### Pressure and the minimum direct gap of K2Sn2Se5 (C2/c)

Calculations with r2SCAN in VASP show at which pressure the minimum direct gap of K2Sn2Se5 (C2/c) comes to 1.42 eV, within 0.01 eV. The available settings are 0, 1.5, 3 and 4.5 GPa. No others can be used.

The first run, at 4.5 GPa, gives 1.23 eV. The search started from an extreme setting. That run gave a value that was too low. All remaining settings therefore lie on one side. The next choice was 1.5 GPa, which gave 1.42 eV. This meets the target of 1.42 eV within the tolerance. The search ends after two runs.